We sought the biaxial strain in the (001) plane at which the minimum optical phonon frequency of LuScBr2O2 (P4mm) reached 55.0 cm⁻¹ to within 1.0 cm⁻¹, using PBE+D3(BJ) calculations in VASP 6.6.1. The search was limited to the settings for which runs were possible, namely -3.6, -2.4, -1.2 and 0 %.

A first run at 0 % gave 36.2 cm⁻¹. Because the first run, at an extreme setting, already gave a value that was too low, the search could only move in one direction. −1.2 % came next and gave 44.7 cm⁻¹. Following a straight line through the previous two runs to about −2.7 %, we ran at the nearest setting, −2.4 %, and obtained 52.0 cm⁻¹. The change was in the right direction but too small, so we went on to −3.6 %, which gave 58.5 cm⁻¹. No setting met the tolerance. The target of 55.0 cm⁻¹ lay between the results for −3.6 % and −2.4 %, which are neighbouring settings, but neither was close enough. The closest was −2.4 %, at 52.0 cm⁻¹, and a straight line between the two results reached the target at about −3.0 %.

The table below lists all runs described above, in the order in which they were made.

```
strain (%)  min. optical phonon at Γ (cm⁻¹)
0                                      36.2
−1.2                                   44.7
−2.4                                   52.0
−3.6                                   58.5
```